### NiIr11 (P-6m2): choosing the pressure to obtain a given mean nearest-neighbour distance

Calculations with the unnamed code, using PBE, are employed to determine the pressure at which the mean nearest-neighbour distance of NiIr11 (P-6m2) equals 2.682 Å to within 0.001 Å. Calculations are, however, available only at 0, 2, 4 and 6 GPa, so the answer must be drawn from these settings alone.

At 4 GPa, the calculation yields 2.687 Å. Because pressure usually brings the atoms closer together, a value that is too high indicates which side of the range to explore. The next run, at 6 GPa, yields 2.682 Å. The target of 2.682 Å is thereby met to within the tolerance, and the search stops here.